# Volume per atom of WN (WC type) as a function of biaxial strain in the (0001) plane

Which biaxial strain in the (0001) plane gives WN (WC type) a volume per atom of 10.60 Å³, to within 0.02 Å³? Calculations with PBE in Quantum ESPRESSO 7.5 are used to find out. Consider only 0, +1, +2 and +3 %, since runs at any other setting are not possible here.

The first run, at 0 %, gives 10.35 Å³. With the value too low, the next setting is chosen on the side indicated by the fact that stretching a crystal usually gives it more volume. This is +2 %, and the result is 10.61 Å³. This lies within the tolerance, and the search ends.